Of 9 films that contain aluminium, one was sought with a density of states near the Fermi level of 1.4 states/eV per atom, within 0.1 states/eV per atom. The density of states near the Fermi level was calculated candidate by candidate, using LDA in Quantum ESPRESSO.

Earlier calculations had given the mean nearest-neighbour distance for every candidate. These values are listed below.

| candidate | crystal structure | film | mean nearest-neighbour distance (Å) |
|---|---|---|---|
| ZrAl2Ru3(110) | – | 12 Å, Zr at the surface | 2.550 |
| AlCo2Pb2(10-10) | P-3m1 | 3.5 Å | 2.430 |
| TiAlRu2(110) | – | 8 Å, Ti at the surface | 2.549 |
| AlCoW(0001) | P3_112 | 10.7 Å | 2.480 |
| KYAl8(010) | C2/m | 6.4 Å | 2.735 |
| TiAl2(010) | Cmmm | 12.0 Å | 2.678 |
| VAlFeCo(110) | F-43m | 4.0 Å | 2.242 |
| LaAlGe(110) | I4_1md | 6.0 Å | 2.640 |
| ZrAlRu2(110) | – | 8 Å, Zr at the surface | 2.560 |

The next candidate was chosen using earlier results for films that contain aluminium, in which a larger mean nearest-neighbour distance mostly came with a lower density of states near the Fermi level. The search began with TiAl2(010). Result: 0.5 states/eV per atom. Too low, so a crystal with a smaller mean nearest-neighbour distance was taken next: AlCo2Pb2(10-10) (mean nearest-neighbour distance 2.430 Å). It gave 1.4 states/eV per atom. Its result lay within the tolerance, so this was the crystal looked for. The search ended after two runs.